I wanted the pressure at which ZrGeO4 (I-4m2) has a volume per atom of 12.41 Å³, to within 0.03 Å³. To find it, I ran PET-OMat-S in UPET 0.3.1. I have 0, 2, 4, 6 and 8 GPa to choose from when setting up runs, and nothing in between.

The first run, at 4 GPa, gives 12.53 Å³. The result so far is too high. Since pressure lowers the volume per atom, I moved to 8 GPa, which gives 12.28 Å³. By a straight line through the two latest results the target lies at about 5.9 GPa. At 6 GPa, the closest available, I get 12.40 Å³. That is close enough to 12.41 Å³, so I ended the search here.